The question is which of 10 lead-doped crystals reaches a substitution energy of 0.8 eV, to within 0.1 eV. Each candidate is calculated separately with PBE+D3(BJ), using the unnamed code.

The table below lists the distance to the site's neighbours for each candidate. These values come from earlier calculations.

```
candidate	crystal structure	defect	mean distance to neighbours (Å)
InTe	P6_3/mmc	Pb-doped, cell of 32 atoms	3.0035
As2Te3	C2/m	Pb-doped, cell of 30 atoms	3.1094
Al8Se7S	Cm	Pb-doped, cell of 32 atoms	2.7814
BiSbTe2Se	P1	Pb-doped, cell of 30 atoms	3.0851
Ga3InS4	P3m1	Pb-doped, cell of 32 atoms	2.6881
GaIn3Te2Se2	P3m1	Pb-doped, cell of 32 atoms	2.9610
Ga3InSe3S	P3m1	Pb-doped, +2% biaxial strain in the (0001) plane, cell of 32 atoms	2.7798
Ga3InSe2S2	P3m1	Pb-doped, cell of 32 atoms	2.7037
Ga2In2Se3S	P3m1	Pb-doped, +1% biaxial strain in the (0001) plane, cell of 32 atoms	2.8359
SbI3	R-3	Pb-doped, −0.5% biaxial strain in the (0001) plane, cell of 32 atoms	3.1641
```

For lead-doped crystals, earlier results give a useful rule: when the distance to the site's neighbours is larger, the substitution energy is mostly lower. The choice below follows this rule. We start with Pb-doped Ga3InSe3S, which gives 1.4 eV. To lower the result, we choose a larger distance to the site's neighbours. The candidate Pb-doped GaIn3Te2Se2 (2.9610 Å) gives 1.0 eV. Linear estimate: a distance to the site's neighbours of about 3.0516 Å. Nearest candidate left: Pb-doped BiSbTe2Se, with 3.0851 Å. Result: 0.0 eV. From the last two results, a straight line points to a distance to the site's neighbours near 2.9858 Å. Pb-doped InTe is nearest among those left, with 3.0035 Å, and gives 0.9 eV. This result is within the tolerance, so this is the crystal being sought.